The question was which of these 11 crystals of space group Pmc2_1 has a density of 6.441 g/cm³, give or take 0.200 g/cm³. I ran the candidates one by one with PBE in VASP. The mean atomic mass is already known for every candidate. Here it is:

\begin{tabular}{lr}
\hline
candidate & mean atomic mass (u) \\
\hline
Ga3AlN4 & 36.52 \\
GaAlN2 & 31.18 \\
NiRuSi2 & 53.98 \\
GaNi2As & 65.51 \\
Al2AsP & 39.96 \\
IrRuGe2 & 109.64 \\
ScVSi2 & 38.02 \\
Ni3PtSi4 & 60.44 \\
CoPtSi2 & 77.55 \\
ZnCdSnO4 & 51.50 \\
Al2FeCo & 42.19 \\
\hline
\end{tabular}

For crystals of space group Pmc2_1, earlier results show a clear trend. A higher mean atomic mass usually means a higher density. So I picked candidates with that in mind. ScVSi2 came first, with a result of 4.091 g/cm³. Too low. Next was Ni3PtSi4, with a higher mean atomic mass of 60.44 u. The result was 7.697 g/cm³. A straight line through the two latest results hits the target at a mean atomic mass of about 52.63 u. The best match left is ZnCdSnO4, at 51.50 u, and it gave 6.350 g/cm³. That matches 6.441 g/cm³ within the tolerance. This is the one. It took three runs.